Among 11 films that contain sodium, we look for one with an ionisation energy of 5.948 eV, to within 0.080 eV. Each candidate is calculated in turn with HSE06@PBE, using GPAW. The geometry of each crystal comes from an earlier relaxation with PBEsol.

For each candidate the band gap is known from earlier calculations, and the values are as follows.

| candidate | crystal structure | film | band gap (eV) |
|---|---|---|---|
| KNaF2(11-20) | R-3m | 8.7 Å | 6.757 |
| NaLiS2(010) | C2/m | 6.9 Å | 2.005 |
| NaMgAs(101) | P4/nmm | 11.2 Å | 1.067 |
| NaLaO2(001) | I4_1/amd | 11.4 Å | 3.280 |
| Na3LiS4(11-20) | P-6m2 | 8.6 Å | 2.379 |
| Na4Li2S3(111) | – | 11 Å, Li at the surface | 3.722 |
| BaNaP(10-10) | P-62m | 6.8 Å | 1.086 |
| Cs2NaBr3(11-20) | P-3m1 | 7.1 Å | 4.740 |
| Na2CdSnTe4(100) | I-42m | 12.3 Å | 1.382 |
| NaInI2(010) | – | 12 Å, Na at the surface | 1.850 |
| Na2Te(111) | antifluorite | 8.4 Å | 2.916 |

In earlier results for films that contain sodium, the band gap and the ionisation energy mostly rise together: a larger band gap tends to come with a higher ionisation energy. This informs which candidate we take. We start with NaMgAs(101), which gives 5.214 eV. The result falls short of the target. Next comes NaLiS2(010), with a larger band gap of 2.005 eV, and it gives 5.219 eV. We are below the target, so we move to a larger band gap and take Na2Te(111) (2.916 eV). The result is 4.649 eV. The result for Na2Te(111) moved away from the target, against the rule of thumb, so the band gap is not all that counts. We continue with the search. We are below the target, so we move to a larger band gap and take Cs2NaBr3(11-20) (4.740 eV). The result is 6.183 eV. The result exceeds the target. Next comes Na4Li2S3(111), with a smaller band gap of 3.722 eV, and it gives 5.900 eV. The search is complete after five runs, since this crystal meets the requirement.